We want to find the isotropic strain at which BeSe (zinc blende) has a pressure of 5.5 GPa, to within 0.7 GPa. The calculations are done with PBE in the unnamed plane-wave code. In this protocol, the allowed settings are fixed to -1.99, -0.91, +0.61 and +5.35 %. Intermediate settings cannot be run.

We start at +5.35 % and obtain -8.7 GPa. Known from physics: compressing the lattice raises the pressure. With the current value too low, the search moves to +0.61 % and obtains -1.3 GPa. Drawing a straight line through the last two results, we expect the target near -3.7 %. The closest setting we can use is -1.99 %. It gives 5.1 GPa. That meets the target of 5.5 GPa: at -1.99 % the result is 5.1 GPa. The search took three runs.